This entry records a search among 15 crystals that contain aluminium for one with a Debye temperature of 196.4 K, within 20.0 K. Candidates are calculated one after another with PBEsol, using VASP 6.6.1. The mean atomic mass of each candidate is already known and is listed below.

<table>
<tr><th>candidate</th><th>structure</th><th>mean atomic mass (u)</th></tr>
<tr><td>Al3NiCuRu</td><td>P3m1</td><td>51</td></tr>
<tr><td>AlPd</td><td>CsCl type</td><td>67</td></tr>
<tr><td>Al3InNi4</td><td>Im-3m</td><td>54</td></tr>
<tr><td>Al8Pt3Ru5</td><td>Pm-3m</td><td>82</td></tr>
<tr><td>HfAl2</td><td>P6/mmm</td><td>77</td></tr>
<tr><td>Al2CuAgSe4</td><td>I-4</td><td>68</td></tr>
<tr><td>AlHgSbSe</td><td>R3m</td><td>107</td></tr>
<tr><td>Al2AsP</td><td>Cm</td><td>40</td></tr>
<tr><td>AlIn2N3</td><td>Immm</td><td>50</td></tr>
<tr><td>AlAgTe2</td><td>Amm2</td><td>98</td></tr>
<tr><td>Al3Ag</td><td>Cu3Au type</td><td>47</td></tr>
<tr><td>Al4BSb5</td><td>Imm2</td><td>73</td></tr>
<tr><td>Al4SbAsP2</td><td>P-42m</td><td>46</td></tr>
<tr><td>Al3In3SbAs4P</td><td>Cm</td><td>73</td></tr>
<tr><td>Sc4AlGaN6</td><td>C2/m</td><td>30</td></tr>
</table>

Among crystals that contain aluminium, a higher mean atomic mass has mostly gone with a lower Debye temperature in earlier results. The search uses this to pick the next candidate.

Al8Pt3Ru5 is tried first and gives 484.9 K.

The value is above the target. The next candidate has a higher mean atomic mass: AlHgSbSe, at 107 u, which gives 203.4 K.

This is the crystal that matches 196.4 K, so the search finishes here.